Finding the biaxial strain in the (001) plane that gives ScNbO4 (P2/c) a chosen density

This section determines the biaxial strain in the (001) plane that brings the density of ScNbO4 (P2/c) to 4.89 g/cm³ within 0.01 g/cm³. The calculations use PET-OMAD-S in UPET. Our calculations admit no settings other than -2, -1, 0, +1 and +2 %.

The first run, at 0 %, gives 4.85 g/cm³.

So far the value is too low. Given that stretching a crystal usually lowers its density, the search turns to -2 %, where the calculation yields 4.97 g/cm³.

Drawing a straight line through the last two results, we expect the target at about -0.7 %. The nearest setting we can use is -1 %, which yields 4.91 g/cm³.

The target 4.89 g/cm³ falls between the results for -1 % and 0 %, which neighbour each other among the settings. Since neither result lies within the tolerance, the search ends with -1 % as the closest setting, at 4.91 g/cm³. A straight line between the two results reaches the target near -0.7 %.